**Finding the share of Ni replaced by Mn that gives TiNi2O4 (spinel) a chosen density**

At which share of Ni replaced by Mn does the density of TiNi2O4 (spinel) come to 4.868 g/cm³, within 0.040 g/cm³? We determine this with PBEsol in VASP. The available settings are 0, 25, 50, 75 and 100 %, and no others.

The search begins at 25 %, where the result is 5.224 g/cm³. To find the direction from a value that is too high, we add a run at 0 %, which yields 5.391 g/cm³. A straight line through the last two runs reaches the target at about 78 %. The nearest available setting is 75 %, and it gives 4.862 g/cm³. With this value inside the tolerance, no further run is needed.